To determine at which biaxial strain in the (001) plane the volume per atom of Si2Ge3SnN8 (Pm) comes to 12.447 Å³ (within 0.010 Å³), we performed a series of PBE calculations with VASP. Runs can be carried out only at -0.5, 0, +0.5 and +1 %, with no intermediate settings.

We began at 0 %, which yields 12.542 Å³.

So far the value is too high. It is known that stretching a crystal usually gives it more volume, and the search therefore continues with -0.5 %, for which we obtain 12.454 Å³. This agrees with the target of 12.447 Å³ within the tolerance, and the search therefore ends here.